Finding the pressure that gives SiTeO4 (Cmmm) a chosen density

The pressure is adjusted until the density of SiTeO4 (Cmmm) lies within 0.02 g/cm³ of 5.77 g/cm³. Each run uses PBE+D3(BJ) as implemented in CP2K 2026.2. Each calculation must use one of the settings 0, 5, 10, 15 and 20 GPa. Settings outside this list are not available.

A first calculation is made at 0 GPa. It yields 5.38 g/cm³.

It is known that pressure raises the density. With the current value too low, this fixes the side on which the next setting lies. The run at 10 GPa gave 5.64 g/cm³.

A linear estimate from the last two results points to about 15.0 GPa. The run at 15 GPa, the closest available setting, gives 5.76 g/cm³.

This result lies within the tolerance, so the search ends here.